NiSbS (P2_13): setting the density by biaxial strain in the (001) plane

At which biaxial strain in the (001) plane does the density of NiSbS (P2_13) reach 6.45 g/cm³, within 0.01 g/cm³? We answer this with MACE-MPA-0 calculations in MACE 0.3.16. Runs are only possible at the settings 0, +0.8, +1.6 and +2.4 %.

The search begins at +1.6 %, with a result of 6.52 g/cm³. So far the result is too high. It is known that stretching a crystal usually lowers its density, so +2.4 % is the next setting to try. It gives 6.45 g/cm³. With this result inside the tolerance, the search is complete.